Among 8 crystals of space group Pca2_1, the one with a band gap of 3.05 eV, within 0.10 eV, is sought. The band gap is calculated with PBEsol in VASP 6.6.1 for one candidate at a time. The mean nearest-neighbour distance of each candidate, known from earlier calculations, is listed below.

| candidate | mean nearest-neighbour distance (Å) |
|---|---|
| BeSiN2 | 1.71 |
| LiSnNO | 1.98 |
| WMoC | 2.09 |
| LiGeNO | 1.81 |
| ZnSnO3 | 2.02 |
| InAlN2 | 1.95 |
| HfO2 | 2.05 |
| ZrS2 | 2.51 |

In earlier results for crystals of space group Pca2_1, the band gap is mostly smaller when the mean nearest-neighbour distance is larger. The selection of candidates is based on this. The calculation of BeSiN2 is carried out first and gives 4.37 eV. The last result exceeds the target. A candidate with a larger mean nearest-neighbour distance is therefore calculated: InAlN2 (1.95 Å), which yields 1.54 eV. Drawing a straight line through the last two points, the target should sit near a mean nearest-neighbour distance of 1.82 Å. LiGeNO is nearest among those left, with 1.81 Å, and comes out at 3.43 eV. The search was concluded without a match after three runs. Based on the results obtained and the rule used to guide the search, the sought crystal is expected to have a mean nearest-neighbour distance between 1.81 Å and 1.95 Å, but none of the untried candidates falls within this range. The closest result was obtained for LiGeNO, with 3.43 eV.